The question is at which pressure the lattice parameter a of Zn3P2 (Ia-3) reaches 10.65 Å, within 0.03 Å. Calculations with PET-OMAD-S in UPET 0.3.1 are used to answer it. Only the settings 0, 5, 10, 15 and 20 GPa were available for the calculations.

Starting at 0 GPa, the calculation yielded 11.28 Å.
It is known that pressure usually shortens the lattice parameters. As the present value is too high, the search moved to 5 GPa, which gave 11.07 Å.
A straight line through the last two runs reaches the target at about 15.0 GPa. The nearest available setting, 15 GPa, gave 10.76 Å.
The last two results, joined by a straight line, indicate roughly 18.5 GPa. At 20 GPa, the closest setting, the result was 10.64 Å.
The target is thus met within the tolerance, and the search concludes.